At which pressure does the product of resistivity and mean free path of Au (fcc) come to 8.28 ×10⁻¹⁶ Ω m², to within 0.01 ×10⁻¹⁶ Ω m²? Calculations with PW91 in FLEUR are used to answer this. All structures used here were previously relaxed with PBEsol. Calculations are available only at the following settings: 0, 2, 4 and 8 GPa.

The search begins at 0 GPa, where the result is 8.35 ×10⁻¹⁶ Ω m². At the extreme setting used first, the value was too high. This leaves only the settings on one side to be tried. The run at 4 GPa gives 8.22 ×10⁻¹⁶ Ω m².

The straight line defined by the last two runs meets the target at approximately 2.2 GPa. The next run is therefore made at 2 GPa, the nearest available setting, giving 8.28 ×10⁻¹⁶ Ω m². This is close enough to the target of 8.28 ×10⁻¹⁶ Ω m² to satisfy the tolerance. The search therefore ends, having required three runs.

A complete list of the runs, arranged in the order in which they were made, is given in the table below.

```
pressure (GPa)  resistivity × mean free path (×10⁻¹⁶ Ω m²)
0                                                     8.35
4                                                     8.22
2                                                     8.28
```